Among 12 crystals that contain palladium, which one has a bulk modulus of 163.0 GPa to within 4.0 GPa? We calculate the bulk modulus with MACE-MPA-0 in MACE, taking one candidate at a time. As a starting point, earlier calculations supply the volume per atom of each candidate, summarised below.

```
candidate     structure  volume per atom (Å³)
Co3PdRuSi10        Imm2                13.987
Ni2PdPt            Pmmm                13.306
Ti5Ni2PdSi8          Pm                14.162
CdPdO2           P4/mmm                12.635
MgGa6Pd          P4/mmm                18.963
Co4CuPdPt2         P2/m                13.113
Co2NiPdGe4           Pm                14.072
Fe2PdRh          P4/mmm                13.814
Pd3PtSi2Ge2          Cm                15.668
Ni3Pd3Sn2          Pmm2                14.829
Ti4CuPd          P4/mmm                18.496
FePd3        Cu3Au type                14.805
```

For crystals that contain palladium, earlier results indicate that the bulk modulus is mostly lower where the volume per atom is larger. The choice of candidates follows this trend.

For MgGa6Pd, the first candidate, the calculation yields 56.3 GPa. Too low. Following the rule of thumb, we move to a smaller volume per atom and calculate Fe2PdRh (13.814 Å³), which gives 161.8 GPa. Since the result falls within the tolerance, the search ends with this crystal.